The task was to find the strain along [0001] under uniaxial stress that brought the mean nearest-neighbour distance of GaBP2 (P3m1) to 2.1139 Å, within 0.0010 Å. Calculations were done with revPBE in GPAW. Runs were possible only at -2, -1, 0, +1 and +2 %.

The search began at 0 %, with a result of 2.1071 Å.

The value was too low. Since stretching a crystal usually moves its atoms apart, the next run used +2 %, which gave 2.1213 Å.

A linear estimate from the last two runs put the target near +1.0 %, so we ran at +1 %, the closest setting available. It gave 2.1141 Å.

It was within the tolerance, so the search stopped there.